## Progress on adjusting share of Cd replaced by Ag to bring the distance to the site's neighbours of Cd4Te2SeS (Pmm2) to a target value

For Cd4Te2SeS (Pmm2), the task is to tune the share of Cd replaced by Ag until the distance to the site's neighbours is 2.6503 Å, within 0.0030 Å. Each setting is calculated with PET-OMAD-S in UPET 0.3.1. Only the settings 0, 6.25, 12.5 and 25 % are available for runs.

Our first calculation was done at 0 %. It gives 2.7156 Å. The first run already used the setting at the end of the range, and its value came out too high. Only settings on one side remain, so the next run used 6.25 %, which gave 2.6625 Å. The direction was right, but the step was too short. At 12.5 %, further along, the result is 2.6600 Å. The last step went the right way but not far enough, so the next run is at 25 %, further on. It gives 2.6512 Å. The value is within the tolerance, and we stopped the search at this point, after four runs in total.